The band gap of crystals that contain lithium and a search for a target value

There are 10 crystals that contain lithium to choose from, and the one wanted has a band gap of 1.25 eV, to within 0.10 eV. Its band gap is found by calculations with PBEsol in VASP, done for one candidate after another. Earlier calculations give the mean nearest-neighbour distance for every candidate, as shown in the following table.

| candidate | mean nearest-neighbour distance (Å) |
|---|---|
| LiScS2 (R-3m) | 2.573 |
| Li6In5Cd (P3m1) | 2.862 |
| LiCu (R-3m) | 2.567 |
| LiAlSe2 (R3m) | 2.360 |
| LiSc4Pb (P-6m2) | 2.958 |
| Li2AgSn2 (I4_1/amd) | 2.734 |
| Li2S (antifluorite) | 2.449 |
| Li3N (P6_3/mmc) | 2.042 |
| LiRu3Si2 (P6/mmm) | 2.525 |
| Li2CrO4 (Cmcm) | 1.749 |

Among crystals that contain lithium, the band gap has mostly been found to decrease as the mean nearest-neighbour distance becomes larger in earlier results, so this helped decide which candidate to try next.

For the first candidate, LiAlSe2, the calculated band gap is 0.75 eV.

The value is too low. The next choice is therefore Li3N, which has a smaller mean nearest-neighbour distance of 2.042 Å, and its result is 1.19 eV.

This result is close enough to the target of 1.25 eV, so the search ends with this crystal after two runs.